For HfO2 (Pca2_1), we look for the pressure that brings the volume per atom to 10.65 Å³, allowing a tolerance of 0.02 Å³. Each run is a PBEsol calculation in VASP. Keep in mind that runs are possible at 0, 2.5, 5, 7.5 and 10 GPa and at no other settings.

The first run, at 0 GPa, gives 10.88 Å³.

We know that pressure lowers the volume per atom. With the current value too high, this points to 5 GPa as the next setting, and the run there gives 10.66 Å³.

The value at 5 GPa, 10.66 Å³, lies within the tolerance, and we stop here after two runs.